To find which of 9 crystals that contain nitrogen has a Debye temperature of 626.2 K within 20.0 K, I calculated the candidates one by one with PBE+D3(BJ) in Quantum ESPRESSO 7.5. From earlier calculations, I have the following values of mean nearest-neighbour distance for the candidates.

| candidate | structure | mean nearest-neighbour distance (Å) |
|---|---|---|
| InN | wurtzite | 2.17 |
| InN | rock salt | 2.33 |
| ZnSiN2 | R3m | 1.78 |
| B2PN | Cm | 1.61 |
| InN | zinc blende | 2.17 |
| Al2PN | R3m | 2.03 |
| AlN | wurtzite | 1.89 |
| AlB2PN2 | Cm | 1.59 |
| AlBPN | R3m | 1.76 |

Earlier results for crystals that contain nitrogen show that those with a larger mean nearest-neighbour distance mostly have a lower Debye temperature. I used this to guide the choice of the next candidate. The Debye temperature of ZnSiN2, the first candidate, is 660.1 K. The value is above the target. Moving to a larger mean nearest-neighbour distance, I calculated AlN, whose mean nearest-neighbour distance is 1.89 Å, and found 925.7 K. The result for AlN moved away from the target, contrary to the rule of thumb, so the mean nearest-neighbour distance is clearly not the only factor. I continued the search from here. Since the result exceeds the target, the next candidate has a larger mean nearest-neighbour distance. I took InN (wurtzite) (2.17 Å) and obtained 368.7 K. The last two results, joined by a straight line, point to a mean nearest-neighbour distance of about 2.04 Å. Among those left, Al2PN is closest, at 2.03 Å. It yields 616.9 K. With this result, the crystal meets the target value 626.2 K, and no further candidates were needed.